Tuning the film height of Sb2Te2Se (single layer) by biaxial strain in its plane

The task is to find the biaxial strain in its plane at which Sb2Te2Se (single layer) has a film height of 7.164 Å, within 0.009 Å. The runs use LDA in GPAW 26.7.0. The set of possible settings is fixed. It consists of -0.8, 0, +0.8 and +1.6 %.

At +1.6 %, the first run gives 7.048 Å. The first run used a setting at one end of the range. Its result was too low. Only settings on one side remain. The next run uses +0.8 % and gives 7.106 Å. From the last two runs, a straight line puts the target at about 0.00 %. At 0 % the value is 7.163 Å. This lies within the tolerance. The search ends.